Using LDA in the unnamed plane-wave code, we look for the uniaxial strain along x at which ZnS (wurtzite) has a volume per atom of 18.86 Å³, give or take 0.02 Å³. The workflow supports runs at 0, +0.6, +1.2, +1.8, +2.4 and +3 % and at no other settings.

Our first run is at 0 % and gives 18.59 Å³.
So far the result is too low. We know that stretching a crystal usually gives it more volume, and that points the search toward +0.6 %. The run with +0.6 % gave 18.70 Å³.
A straight line through the last two runs reaches the target at about +1.47 %. The nearest available setting is +1.2 %, which gives 18.81 Å³.
The direction was right, the distance too short. A run further along at +1.8 % gives 18.92 Å³.
The search ends without a match. Results for +1.2 % and +1.8 %, two neighbouring settings, fall on either side of 18.86 Å³, and neither is close enough. The nearest is +1.2 %, which gave 18.81 Å³. Interpolating linearly between them gives about +1.47 % for the target.